### Dependence of the Fermi velocity of Al (fcc) on pressure

For Al (fcc), the pressure that gives a Fermi velocity of 14.643 ×10⁵ m/s within 0.020 ×10⁵ m/s is determined with LDA, using FLEUR. Before these calculations, the structures were relaxed with PBEsol. The available settings are limited to 0, 3, 6 and 12 GPa.

The search is started at 0 GPa, where 15.102 ×10⁵ m/s is obtained.
6 GPa was chosen next and gave 14.792 ×10⁵ m/s. It was selected because the first run, made at an extreme setting, gave a value that was too high, which leaves only the settings on one side.
The last step went the right way but not far enough, so 12 GPa, further on, is run next. It gives 14.631 ×10⁵ m/s.
This meets the target: at 12 GPa, a value of 14.631 ×10⁵ m/s is obtained.